The task is to find the isotropic strain at which KTaO3 (cubic perovskite) has a minimum direct gap of 2.58 eV, to within 0.01 eV, using calculations with LDA in the unnamed plane-wave code. The set of possible settings is fixed: runs can be made at 0, +0.6, +1.2, +1.8, +2.4 and +3 %, but not at any other value.

A first run at 0 % gives a value of 2.73 eV. Since the first run already sat at an end of the range and came out too high, the search can only move the other way. +1.8 % gives 2.65 eV. Fitting a straight line through the last two runs, we expect the target at about +3.37 %, so the next run is at +3 %, the nearest possible setting. It gives 2.58 eV. This lies within the tolerance of the target, so the search ends here.